### Searching crystals of space group R-3m for a target elastic constant C44

This search covers 13 crystals of space group R-3m. The goal is an elastic constant C44 of 141.35 GPa, within 5.00 GPa. Each candidate is calculated in turn with PET-OMat-S in UPET 0.3.1.

The following values of the volume per atom were calculated earlier. There is one per candidate.

```
candidate   volume per atom (Å³)
NiPtSi4                    14.95
LiAl2CuPd4                 13.84
KAsS2                      23.52
BaCoF6                     14.28
Mn4GeTe5                   24.85
La4Se3                     31.16
Y3In2N5                    14.04
Nb3Al4C6                   11.46
ErNbC2                     13.07
Sc2AlAg5                   18.35
TaNbCo4                    12.63
Al2Ni3Cu3                  11.80
YAl4N5                      9.64
```

Candidates are chosen with one trend in mind. In earlier results for crystals of space group R-3m, those with a larger volume per atom mostly show a lower elastic constant C44.

The search starts with La4Se3. The result is 26.46 GPa. The value is too low. The next crystal, Sc2AlAg5, has a smaller volume per atom of 18.35 Å³. The result is 18.65 GPa. Sc2AlAg5 did not follow the tendency. Its result is further from the target. The volume per atom is not the whole story, and the search goes on. Since the result falls short of the target, the next candidate has a smaller volume per atom. I took YAl4N5 (9.64 Å³) and obtained 141.72 GPa. This crystal is the one that was searched for.